Task: determine the pressure for which the minimum direct gap of AlInAsP (Pmm2) equals 1.140 eV to within 0.006 eV, using WC calculations in SIESTA. Calculations can only be run at the following settings: 0, 0.5, 1 and 1.5 GPa.

Run 1 at 0 GPa: 1.098 eV. Since the first run was already at an end of the range and came out too low, all remaining settings lie on one side. 0.5 GPa is next and gives 1.143 eV. This is within the tolerance of the target, so the search ends here. Interpolation between the runs puts the exact value of 1.140 eV at about 0.467 GPa.